**Selecting from crystals that contain zirconium by bulk modulus**

Task: among 9 crystals that contain zirconium, find one whose bulk modulus is 147.7 GPa, within 2.0 GPa. The bulk modulus comes from PBE calculations in CP2K, done one at a time.

The table below gives the formation energy of every candidate, taken from earlier calculations.

\begin{tabular}{lrr}
\hline
candidate & structure & formation energy (eV/atom) \\
\hline
ZrGe & rock salt & -0.7602 \\
CaZrO3 & cubic perovskite & -3.1340 \\
ZrTaSi2 & Pmmm & -0.3698 \\
SrZrO3 & cubic perovskite & -3.2607 \\
BaZrO3 & cubic perovskite & -3.2844 \\
Ca2ZrHfS6 & R3 & -1.7667 \\
ZrZn3 & Fm-3m & -0.1486 \\
BaZrSeO2 & P4/mmm & -2.5099 \\
ZrTaGe2 & R-3m & -0.3508 \\
\hline
\end{tabular}

Previous results for crystals that contain zirconium suggest a link: a higher formation energy mostly comes with a lower bulk modulus. The choice of candidates follows this.

ZrZn3 is calculated first. The result is 93.8 GPa. Too low. The search moves to a lower formation energy and takes BaZrSeO2 (-2.5099 eV/atom). Its result is 98.0 GPa. That is too low, so the next candidate has a lower formation energy: BaZrO3, with -3.2844 eV/atom. It gives 148.7 GPa. This crystal meets the target, which ends the search after three runs.